Calculations with PBEsol in VASP determine at which strain along [010] under uniaxial stress the density of states near the Fermi level of FeCoB2 (Pmn2_1) comes to 0.65 states/eV per atom within 0.01 states/eV per atom. The available settings are limited to -3, -1.5, 0, +1.5 and +3 %.

We start at 0 % and obtain 0.63 states/eV per atom. Since one run alone does not reveal the direction and the value is too low, we try +1.5 % next and obtain 0.61 states/eV per atom. A straight line through the last two runs reaches the target at about -1.5 %. The nearest available setting is -1.5 %, which gives 0.65 states/eV per atom. The search therefore ends after three runs, since the result falls within the tolerance.